### Finding the strain along [001] under uniaxial stress that gives Zn2TeSe (P-4m2) a target minimum direct gap

The task is to find the strain along [001] under uniaxial stress that gives Zn2TeSe (P-4m2) a minimum direct gap of 0.850 eV, to within 0.004 eV. The runs use PBEsol in GPAW. Calculations are available only at the following settings: 0, +1, +2 and +3 %.

At 0 %, the result is 0.943 eV. Starting at an extreme setting gave a value above the target. The remaining candidates therefore all lie on one side, and +2 % is tried next. The result is 0.885 eV. Drawing a straight line through the last two results puts the target near +3.2 %. At the nearest setting, +3 %, the result is 0.853 eV. That falls within the tolerance, which ends the search. It took three runs in total.